It was to be determined which of 12 films that contain cadmium has an ionisation energy of 5.439 eV within 0.050 eV. Candidates were calculated one after the other using VASP at the PBE level. From earlier calculations, the following values of band gap are available for the candidates.

\begin{tabular}{lrrr}
\hline
candidate & crystal structure & film & band gap (eV) \\
\hline
Zn2CdS3(100) & Cmc2\_1 & 11.9 Å & 2.148 \\
ZnCdSe2(11-20) & P3m1 & 6.3 Å & 1.871 \\
CaCdF4(100) & Pmmn & 3.9 Å & 4.055 \\
Zn3CdS4(11-20) & P3m1 & 7.8 Å & 2.279 \\
Zn3Cd2SeS4(11-20) & R3m & 6.0 Å & 2.073 \\
In2CdSe4(101) & I-42m & 15.9 Å & 0.855 \\
CdHg4Se5(100) & I-4m2 & 4.4 Å & 1.203 \\
SrCd2Sb2(11-20) & P-3m1 & 9.6 Å & 0.632 \\
CdPb3S4(11-20) & R-3m & 8.3 Å & 1.646 \\
CdS(110) & zinc blende & 8.4 Å & 1.668 \\
Mg2CdHgTe4(010) & Cm & 4.7 Å & 2.069 \\
SrCdGeTe4(100) & – & 13 Å, Te at the surface & 0.622 \\
\hline
\end{tabular}

Among films that contain cadmium, a larger band gap has mostly been found together with a higher ionisation energy in earlier results. The choice of the next candidate is guided by this.

A first calculation for Zn3Cd2SeS4(11-20) gave 6.022 eV. A result above the target was obtained, so CdHg4Se5(100) was selected, having a smaller band gap of 1.203 eV. The calculation gave 5.460 eV. The target of 5.439 eV is thus met within the tolerance, and the search is concluded after two runs.